## Target band gap of AuBr (I4_1/amd) and the corresponding pressure

The question is at which pressure the band gap of AuBr (I4_1/amd) comes to 1.192 eV, within 0.030 eV. It was answered by calculations with PBE+D3 using PySCF 2.15.1. Before the present calculations, all structures had been relaxed using PBE. No settings other than 0, 2, 4 and 6 GPa can be used in the calculations.

The first run, at 0 GPa, gave 1.870 eV. Since the first run, at the outermost setting, gave too high a value, only one direction was left open. Accordingly, 4 GPa was examined next, and 1.442 eV was obtained. A linear estimate from the last two runs places the target near 6.3 GPa. The run was made at 6 GPa, the closest setting available, and gave 1.188 eV. With this, the target was reached to within the tolerance after three runs in total.